**Crystals of space group C2: looking for a chosen formation energy**

We look for a crystal with a formation energy of -1.497 eV/atom, give or take 0.060 eV/atom, among 9 crystals of space group C2. The formation energy is computed for one candidate after another, with r2SCAN in the unnamed code.

We already have the mean atomic mass for all candidates, as listed below.

| candidate | mean atomic mass (u) |
|---|---|
| Ti4Ni3Si3Ge2 | 49.76 |
| InPSe2S2 | 61.31 |
| Cu4AuSn | 94.98 |
| Li2Ga2Se3S | 52.79 |
| Fe2TeSO8F2 | 31.24 |
| K4MoCO6 | 30.03 |
| Cd6TeS5 | 80.20 |
| Ta3WSi8 | 79.28 |
| In2Cu2Te3S | 96.45 |

Earlier results for crystals of space group C2 show that those with a higher mean atomic mass mostly have a higher formation energy, which helps choose where to look next.

The first candidate is InPSe2S2, and its formation energy comes out as -0.439 eV/atom. Being too high, this points towards a lower mean atomic mass. The candidate K4MoCO6, with a mean atomic mass of 30.03 u, gives -1.774 eV/atom. The linear estimate from the last two results is a mean atomic mass of about 36.52 u. We take Fe2TeSO8F2, at 31.24 u the nearest one left, and get -1.496 eV/atom. With that, the crystal we were after is found, after three runs.